At which biaxial strain in the (001) plane does the mean nearest-neighbour distance of NbVO4 (Cmmm) reach 1.9749 Å, to within 0.0005 Å? Calculations with PBEsol in Quantum ESPRESSO can answer that. The search is confined to 0, +0.75, +1.5 and +2.25 %, as these are the only settings at which runs can be made.

The first run, at 0 %, gives 1.9667 Å. It is well established that stretching a crystal usually moves its atoms apart. Given that the current value is too low, +0.75 % is the natural next choice, and it yields 1.9713 Å. Going by a straight line through the last two runs, the target should be near +1.34 %. The nearest setting, +1.5 %, produces 1.9747 Å. Close enough: the search is complete.